We search 9 films with (100) faces for an ionisation energy of 5.64 eV, allowing 0.10 eV. The candidates are calculated one after another with PBE, using VASP.

The mean nearest-neighbour distance of the candidates, from earlier calculations, is as follows.

| candidate | crystal structure | film | mean nearest-neighbour distance (Å) |
|---|---|---|---|
| Al4GaP5(100) | I-4 | 17.4 Å | 2.349 |
| La2SnS5(100) | Pbam | 4.0 Å | 2.728 |
| HfSnO4(100) | C2/m | 15.8 Å | 2.064 |
| GaAlN2(100) | Pca2_1 | 13.7 Å | 1.875 |
| CO2(100) | P4_12_12 | 4.1 Å | 1.250 |
| CuBiTeO(100) | P4/nmm | 8.1 Å | 2.354 |
| Al5As2P3(100) | Imm2 | 5.9 Å | 2.380 |
| Na5SrCaP3(100) | I-4m2 | 9.9 Å | 2.912 |
| Mg5Te3Se2(100) | C2/m | 18.3 Å | 2.753 |

In films with (100) faces, as earlier results show, the ionisation energy is mostly lower where the mean nearest-neighbour distance is larger. This points to which candidate to take. We begin with Al5As2P3(100). Its ionisation energy comes out as 5.44 eV. Too low. A smaller mean nearest-neighbour distance should help, so the next candidate is Al4GaP5(100), with a mean nearest-neighbour distance of 2.349 Å. It gives 5.58 eV. Since this result lies within the tolerance, this crystal is the one sought.